We want to find the biaxial strain in the (001) plane at which Sr2MgWO6 (I4/m) has a density of 6.475 g/cm³, to within 0.010 g/cm³, using PBEsol in CP2K. Because runs can only be done at -3, -2, -1 and 0 %, the question has to be settled at one of these settings.

The first run, at 0 %, gives 6.401 g/cm³. Our current value is too low. Physics points the way here: stretching a crystal usually lowers its density. Following that, we moved to -1 % and obtained 6.481 g/cm³. This lies within the tolerance of the target, so the search ends here, after two runs.